**Strain along [100] under uniaxial stress required for a given volume per atom of Si2GeO6 (C2)**

For Si2GeO6 (C2), the strain along [100] under uniaxial stress is sought at which the volume per atom equals 13.813 Å³ within 0.010 Å³. All runs use rigid-ion Morse in LAMMPS 22 Jul 2025. Runs exist for -1.5, -0.75, 0, +0.75 and +1.5 % only.

At -0.75 %, the starting point, the result is 13.673 Å³. So far the result is too low, and stretching a crystal usually gives it more volume. The search therefore moves to 0 %, which gives 13.742 Å³.

On a straight line through the previous two results the target falls at about +0.77 %. Running at +0.75 %, the nearest setting, gives 13.807 Å³. That result meets the target of 13.813 Å³ within the tolerance, so no further runs are needed.